### Finding the biaxial strain in the (0001) plane at which CaAl9Pt2 (P6/mmm) reaches a target mean nearest-neighbour distance

We sought the biaxial strain in the (0001) plane at which the mean nearest-neighbour distance of CaAl9Pt2 (P6/mmm) reaches 2.622 Å, within 0.002 Å, using PBE calculations in GPAW. Runs can be carried out only at -2, -1, 0, +1 and +2 %, with no intermediate settings.

The first run, at +2 %, gives 2.657 Å.

It is known that stretching a crystal usually moves its atoms apart. As the value reached so far is too high, the search moves to the side this points to, where 0 % gives 2.635 Å.

The linear estimate based on the last two runs is about -1.2 %, and the closest setting that can be used, -1 %, gives 2.623 Å.

The value is within the tolerance, which ends the search.